**Candidate search by volume per atom across crystals of two elements**

To find which of 11 crystals of two elements reaches a volume per atom of 20.6 Å³ (within 0.8 Å³), candidates were run one by one with PBE in the unnamed code. Already available for all candidates is the mean atomic mass, shown below.

| candidate | mean atomic mass (u) |
|---|---|
| Li2B (P4/mmm) | 8 |
| HgTe (P6_3mc) | 164 |
| Os4C (Im-3m) | 155 |
| LiRu (CsCl type) | 54 |
| Ti4C (P6/mmm) | 41 |
| WF2 (fluorite) | 74 |
| SbSe2 (F-43m) | 93 |
| Nb3Ag (ReO3 type) | 97 |
| Sc3H (Cu3Au type) | 34 |
| Zr4B (P-3m1) | 75 |
| HgSb2 (cubic Laves) | 148 |

Among crystals of two elements, a higher mean atomic mass has mostly gone with a larger volume per atom in earlier results, and the search uses this as a guide.

Starting with SbSe2 gives a volume per atom of 26.8 Å³.

That is too high, so a crystal with a lower mean atomic mass is next: LiRu, with a mean atomic mass of 54 u. It gives 12.1 Å³.

Drawing a straight line through the last two points places the target near a mean atomic mass of 77 u. Zr4B (75 u) is nearest among those left and gives 20.6 Å³.

Since this crystal fits, the search stops after three runs.